## Screening crystals of three elements for a required maximum zone-centre phonon frequency without LO shift

Using LDA in VASP, we calculate the maximum zone-centre phonon frequency without LO shift of 9 crystals of three elements one by one until we find a value within 10.00 cm⁻¹ of 968.81 cm⁻¹. Previous calculations provide the volume per atom for every candidate:

```
candidate     structure  volume per atom (Å³)
MgInGe     half-Heusler                 23.21
Ge2SeS           P4/mmm                 19.90
LiGaO2         P6_3/mmc                 10.50
SrPd2As2         I4/mmm                 18.95
GeSnSe2              Cm                 23.39
HgPbSe2            P3m1                 32.30
MgZnO2           P4/mmm                  9.24
NiIrSi2            P4mm                 12.41
MgAgSb     half-Heusler                 21.95
```

Earlier results for crystals of three elements show that those with a larger volume per atom mostly have a lower maximum zone-centre phonon frequency without LO shift. We use this to guide the choice of the next candidate.

First up is HgPbSe2, with a calculated maximum zone-centre phonon frequency without LO shift of 177.49 cm⁻¹.

That is below the target, so the next candidate should have a smaller volume per atom: LiGaO2, whose volume per atom is 10.50 Å³. It gives 970.61 cm⁻¹.

That result is within the tolerance, so this crystal is the one sought.